Which of 8 crystals that contain tin has a transverse speed of sound of 1.49 km/s, within 0.09 km/s? I calculated the transverse speed of sound with PET-OMAD-S in UPET, one candidate at a time. The table below lists the volume per atom for every candidate, taken from earlier calculations.

\begin{tabular}{lr}
\hline
candidate & volume per atom (Å³) \\
\hline
CuAgAu4Sn6 (R3) & 21.81 \\
InAu2Sn (P-3m1) & 22.12 \\
SnSeO4 (Cmmm) & 11.93 \\
Ge2Sn (I4\_1/amd) & 26.63 \\
ZnAl2SnN4 (Pm) & 11.92 \\
AlSnBrN2 (I-4m2) & 15.53 \\
CdCu2SnTe4 (Aem2) & 29.72 \\
Si4SnC (P1) & 17.96 \\
\hline
\end{tabular}

In earlier results for crystals that contain tin, a larger volume per atom is mostly paired with a lower transverse speed of sound. I used that pattern to decide which candidate to try. The search opens with Si4SnC, whose transverse speed of sound turns out to be 3.77 km/s. Since the value is too high, I chose CdCu2SnTe4, with a volume per atom of 29.72 Å³, which is larger. The result is 1.49 km/s. This is the crystal I was looking for, and the search ends after two runs.